Which of 13 crystals that contain aluminium has an elastic constant C44 of 47 GPa, to within 3 GPa? Each candidate is calculated in turn with PET-OMat-S in UPET. Each candidate's volume per atom is already known from earlier work and is given in the table below.

```
candidate           volume per atom (Å³)
Al6CuRuMo (I4mm)                    17.2
TaAl6W (P4/mmm)                     15.6
InAlN2 (P-4m2)                      13.1
Al4SbAsP2 (R3m)                     23.6
Al5In2Sb2As5 (R3m)                  27.0
Al6CoIr3 (P3m1)                     15.3
ScAl2InN4 (P-42m)                   12.8
AlGa2SbP2 (I-4m2)                   23.6
Al2In2SbAs3 (R3m)                   28.0
TaAl2Ru3 (P4/mmm)                   14.5
AlGaIn2Sb4 (P3m1)                   33.3
ZrHfAl2Ni2 (P-62m)                  15.8
TiAl2GaSb4 (P-4m2)                  30.7
```

In earlier results for crystals that contain aluminium, those with a larger volume per atom have mostly had a lower elastic constant C44. This trend, which holds for crystals that contain aluminium, is used to guide the choice.

1. The first candidate is Al2In2SbAs3, with an elastic constant C44 of 23 GPa.
2. Too low, so AlGa2SbP2 is chosen next for its smaller volume per atom of 23.6 Å³. Its result is 47 GPa.

That matches the target of 47 GPa, and the search stops after two runs.